The question here is at which biaxial strain in the (0001) plane the mean nearest-neighbour distance of GaIn3Se3S (P3m1) reaches 2.5823 Å, within 0.0009 Å, and calculations with PBE+D3(BJ) in GPAW 26.7.0 are used to answer it. Runs are possible at no settings other than -1, -0.5, 0, +0.5 and +1 %, so the question can be answered only to within the spacing of this set.

We begin at -0.5 %, where the calculation gives 2.5761 Å.

It is known that stretching a crystal usually moves its atoms apart. With the current value too low, this fixes the side on which the search must continue, and the run with 0 % returned 2.5803 Å.

The last step went the right way but not far enough, so the next run goes further, to +0.5 %. It gives 2.5847 Å.

No available setting gives a result within the tolerance. The target 2.5823 Å falls between the results for the neighbouring settings 0 % and +0.5 %, yet both remain too far from it. Of these, 0 % comes closest, at 2.5803 Å. Interpolating linearly between them, the target would be reached near +0.23 %.